# The minimum direct gap of Na2Se (antifluorite) as a function of biaxial strain in the (110) plane

The aim was to find the biaxial strain in the (110) plane at which Na2Se (antifluorite) has a minimum direct gap of 2.813 eV, to within 0.009 eV, using HSE06@PBE calculations in GPAW 26.7.0. The crystal structures had been relaxed beforehand with PBEsol. The available runs are restricted to -1, 0, +1 and +2 %, and intermediate settings were not computed.

At 0 %, the starting point, the result is 2.959 eV.

The value is above the target, but a single run gives no direction, so we tried +2 % next and obtained 2.811 eV. That is close enough to the target, 2.813 eV, and the search stops here after two runs.